## Selection of crystals of space group Pmma that contain oxygen by formation energy

The aim is to identify, among 9 crystals of space group Pmma that contain oxygen, a crystal whose formation energy is -0.488 eV/atom within 0.100 eV/atom. Calculations with PBE in Quantum ESPRESSO 7.5 are performed on one candidate at a time. For each candidate the volume per atom is known from prior calculations, as set out below.

```
candidate,volume per atom (Å³)
VWO5,11.88
LaHfNO2,14.28
HgPbO2,17.00
InAg3O2,20.00
BaSrZr2O6,14.84
LuYAl2O6,10.19
InCu3O2,16.07
LaLuAl2O6,10.61
LaTiNO2,12.46
```

In crystals of space group Pmma that contain oxygen, a larger volume per atom has usually been associated with a higher formation energy. This observation, limited to crystals of space group Pmma that contain oxygen, guides the order in which candidates are examined.

Starting with LaHfNO2, the calculated formation energy amounts to -2.694 eV/atom.

The value lies below the target. The next candidate is therefore InAg3O2, with a larger volume per atom of 20.00 Å³, and its calculation yields -0.177 eV/atom.

This result is too high, so a crystal with a smaller volume per atom is taken next: HgPbO2, whose volume per atom is 17.00 Å³. It gives -0.528 eV/atom.

Accordingly, this is the crystal sought, and no further candidates need to be examined.